## A screen of antimony-doped crystals for a target maximum gap near the Fermi level

We searched 15 antimony-doped crystals for a maximum gap near the Fermi level of 1.976 eV (within 0.100 eV). The maximum gap near the Fermi level of each candidate was computed in turn with r2SCAN+rVV10 in the unnamed plane-wave code.

Each candidate's distance to the site's neighbours is already available from earlier calculations, and we list these values here.

| candidate | crystal structure | defect | mean distance to neighbours (Å) |
|---|---|---|---|
| Ag3SeNO3 | R3c | Sb-doped, cell of 32 atoms | 1.917 |
| GaP | zinc blende | Sb-doped, cell of 54 atoms | 2.537 |
| Si3Ge11 | Cm | Sb-doped, cell of 28 atoms | 2.633 |
| Cd5HgSe5S | R3 | Sb-doped, cell of 48 atoms | 2.785 |
| AlN | zinc blende | Sb-doped, cell of 54 atoms | 2.189 |
| SnPb5Te4S2 | Pm | Sb-doped, cell of 24 atoms | 3.063 |
| La2MgGeO6 | R-3 | Sb-doped, cell of 70 atoms | 2.067 |
| TiSnSe2S2 | P3m1 | Sb-doped, cell of 24 atoms | 2.641 |
| Si9Sn | R3m | Sb-doped, cell of 40 atoms | 2.555 |
| SiBi4Te7 | P-3m1 | Sb-doped, cell of 48 atoms | 3.130 |
| GeSnO4 | Cmmm | Sb-doped, cell of 24 atoms | 2.024 |
| BeS | zinc blende | Sb-doped, cell of 54 atoms | 2.341 |
| ZnP2 | Pna2_1 | Sb-doped, cell of 24 atoms | 2.520 |
| TiSn3S8 | R-3m | Sb-doped, cell of 48 atoms | 2.568 |
| PbO | P6_3mc | Sb-doped, cell of 32 atoms | 2.072 |

Earlier work on antimony-doped crystals shows that their distance to the site's neighbours and maximum gap near the Fermi level mostly move in opposite directions: a larger distance to the site's neighbours tends to mean a smaller maximum gap near the Fermi level. This informs our choice.

1. We begin with Sb-doped GaP, whose maximum gap near the Fermi level comes out at 1.667 eV.
2. To bring the result up, we pick a crystal with a smaller distance to the site's neighbours, namely Sb-doped ZnP2 (2.520 Å), and obtain 1.259 eV.
3. The result for Sb-doped ZnP2 moved away from the target, against the rule of thumb, so the distance to the site's neighbours is not all that matters here. We continue the search. Since the value is too low, the next candidate should have a smaller distance to the site's neighbours. We chose Sb-doped BeS, with 2.341 Å, and found 2.014 eV.

This is close enough to 1.976 eV to satisfy the tolerance, and we take this crystal as the result.